Screening films that contain arsenic for a chosen electron affinity

Which of 12 films that contain arsenic has an electron affinity of 4.20 eV, within 0.03 eV? I calculated the electron affinity with r2SCAN in the unnamed code, one candidate at a time. I start from the band gaps obtained in earlier calculations, which the table below gives for each candidate.

```
candidate          crystal structure                   film  band gap (eV)
FeAsSe(010)                   P2_1/c                  5.8 Å          0.277
Al4GaAs5(010)                     Cm                  4.0 Å          2.237
InAs(10-10)                 wurtzite                  7.4 Å          1.126
Ga4Sb2AsP(11-20)                   –  8 Å, P at the surface          1.101
Si3As3N(0001)                 P6_3/m                  3.8 Å          2.431
Al5SbAs3P(11-20)                 R3m                  4.0 Å          2.261
Al2GaAsP2(010)                  Imm2                  3.9 Å          2.376
In6SbAs2P3(10-10)               P31m                  6.5 Å          1.180
In3AsP2(010)                    Imm2                 12.6 Å          1.151
SrMg2As2(11-20)                P-3m1                 13.2 Å          1.757
GaIn2As3(11-20)                 P3m1                  4.3 Å          1.871
CuSiAsS(11-20)                   R3m                  3.8 Å          1.472
```

I relied on a trend seen in earlier results for films that contain arsenic: where the band gap is larger, the electron affinity mostly falls. My first calculation was for Al2GaAsP2(010). The result is 3.50 eV. The result lies below the target, so the next candidate was CuSiAsS(11-20), with a smaller band gap of 1.472 eV. Its result is 4.03 eV. The linear estimate from the last two results is a band gap of about 1.182 eV. Among the remaining crystals, In6SbAs2P3(10-10) with 1.180 eV is nearest, and its result is 4.20 eV. This is the crystal sought, with a value that matches 4.20 eV within the tolerance.